**Which of the crystals of three elements has the wanted effective electron mass**

Among 14 crystals of three elements, I looked for one with an effective electron mass of 0.82 mₑ, within 0.07 mₑ. I calculated the effective electron mass with LDA in ABINIT, one candidate at a time. Before these calculations, the crystal structures were relaxed with PBE. Here are the candidates with their band gap, as found in earlier calculations:

\begin{tabular}{lr}
\hline
candidate & band gap (eV) \\
\hline
TiSiO4 (P-42\_1m) & 1.49 \\
MgTlH3 (cubic perovskite) & 0.69 \\
YGaN2 (P3m1) & 0.83 \\
RbBiO2 (R-3m) & 0.78 \\
TiSiO4 (Cmmm) & 1.00 \\
WSO6 (R-3) & 1.90 \\
Sc3InN4 (Cmmm) & 0.70 \\
TiSiO4 (F-43m) & 3.99 \\
PbZrO3 (cubic perovskite) & 2.22 \\
NaBiO2 (R-3m) & 0.93 \\
Li6TeO6 (R-3) & 3.05 \\
SnSiO4 (F-43m) & 2.67 \\
HfPbO3 (cubic perovskite) & 2.28 \\
RbMgF3 (cubic perovskite) & 6.65 \\
\hline
\end{tabular}

Earlier results show that, among crystals of three elements, a larger band gap mostly goes with a larger effective electron mass. This guided which candidate I tried next.

The search began with YGaN2, which gave an effective electron mass of 0.13 mₑ. The value lies below the target, so I went on to WSO6, whose band gap is larger (1.90 eV). It gave 1.03 mₑ. A straight line through the last two results puts the target at a band gap of about 1.65 eV. Of the candidates left, TiSiO4 (P-42_1m) comes nearest with 1.49 eV, and it gave 2.00 mₑ. Here TiSiO4 (P-42_1m) went the wrong way, contrary to the rule of thumb. Clearly more than the band gap matters, and I went on from there. To bring the value down, I turned to a crystal with a smaller band gap. That was NaBiO2, at 0.93 eV, which gave 0.34 mₑ. Following a straight line through the last two results leads to a band gap of about 1.09 eV. I ran TiSiO4 (Cmmm), the nearest remaining candidate at 1.00 eV, and obtained 0.82 mₑ. This crystal is the one I was looking for, so the search ends here.